Among 11 crystals that contain barium, a crystal is sought with a formation energy of −2.20 eV/atom, within a tolerance of 0.10 eV/atom. The formation energy of each candidate is calculated in turn with PBEsol, using VASP. The candidates, together with their volumes per atom from earlier calculations, are listed below.

```
candidate   structure  volume per atom (Å³)
Ba2Al2HgO6       R-3m                  16.5
Ba2SiGeO6       Fm-3m                  11.3
BaTiPt4         F-43m                  18.5
Ba2Bi          I4/mmm                  43.5
Ba2NbRuO6        Pmmm                  13.1
BaZr2SnO6      P4/mmm                  14.4
BaPtP           P2_13                  23.1
BaSrAl8          Cmmm                  22.4
Ba3Zr2SnO9     P4/mmm                  14.4
BaCaLi2Sb2      P-3m1                  27.0
BaTe2S        P-42_1m                  31.4
```

Among crystals that contain barium, a larger volume per atom has in earlier results mostly gone together with a higher formation energy. The search draws on this tendency.

For BaPtP, the first candidate, the calculation yields −1.11 eV/atom. To lower the result, the search moves to a smaller volume per atom, selecting Ba2NbRuO6 (13.1 Å³). The value obtained is −2.54 eV/atom. A straight line through the last two results places the target at a volume per atom of about 15.5 Å³. Of the remaining candidates, Ba2Al2HgO6 comes closest, with 16.5 Å³, and gives −2.18 eV/atom. The result matches the target of −2.20 eV/atom, so this crystal is the one sought.